The task was to find, among 9 crystals of four elements, one whose volume per atom was 15.1 Å³ within 0.7 Å³. Candidates were calculated one at a time with PBE in GPAW. The known mean atomic mass of all candidates is given below.

| candidate | mean atomic mass (u) |
|---|---|
| ScTaSn2O6 (Pmm2) | 55.93 |
| Ga2In2As3P (P3m1) | 78.10 |
| GaInSbP (Pmm2) | 84.32 |
| CdHg3Te2S2 (Cmm2) | 129.19 |
| Ca2NbBiO6 (P4/mmm) | 47.80 |
| MgZnCd8Se10 (Pm) | 88.93 |
| Mn2CuBiTe4 (Cm) | 111.60 |
| Ta2Mo2CN3 (P3m1) | 75.98 |
| CeFeCoP2 (I-4m2) | 63.37 |

We relied on a trend seen earlier for crystals of four elements, where those with a higher mean atomic mass mostly also had a larger volume per atom. We started with GaInSbP, which gave 28.1 Å³. This was too high, so the next candidate had a lower mean atomic mass: Ca2NbBiO6, at 47.80 u. It gave 15.1 Å³. This was the crystal being looked for, and the search ended there.